The strain along [11-20] under uniaxial stress required for SiC (R3m) to have a volume per atom of 10.557 Å³, within a tolerance of 0.020 Å³, is found through a series of r2SCAN calculations in VASP 6.6.1. Runs can be carried out at -3, -1.5, 0, +1.5 and +3 %, and at no other setting.

The opening run is made at -3 % and gives 10.094 Å³. The value obtained so far is too low. Since stretching a crystal usually gives it more volume, the next run uses 0 %, which gives 10.324 Å³. A linear estimate from the last two results places the target near +3.0 %. The closest setting available, +3 %, yields 10.545 Å³. With the result inside the tolerance, the search is complete after three runs.